Which of 11 crystals that contain sodium comes to a shear modulus of 14 GPa, within 1 GPa? Calculations with AM05 in SIESTA, made one candidate at a time, answer this.

The table below lists the volume per atom of each candidate, taken from earlier calculations.

| candidate | volume per atom (Å³) |
|---|---|
| NaSn3 (Cu3Au type) | 26.04 |
| NaIn2 (P6/mmm) | 25.91 |
| NaAu2 (P6/mmm) | 18.84 |
| NaGa2AgTe4 (I-4) | 32.71 |
| NaCaLaBr6 (P312) | 33.03 |
| Na3Li2Cl5 (C2/m) | 20.65 |
| NaPb3 (Cu3Au type) | 29.28 |
| NaCaLaCl6 (P312) | 28.22 |
| Na2NiO2 (I4/mmm) | 19.03 |
| RbNa3F4 (Pm-3m) | 16.31 |
| NaMgBi (P4/nmm) | 28.98 |

Earlier results for crystals that contain sodium show that those with a larger volume per atom mostly have a lower shear modulus, and I used this to guide the choice. I began with NaAu2, which gave 23 GPa. To bring the value down, I chose NaMgBi, whose volume per atom is larger at 28.98 Å³. Its result was 13 GPa. With this result inside the tolerance, this crystal is the one sought, found after two runs.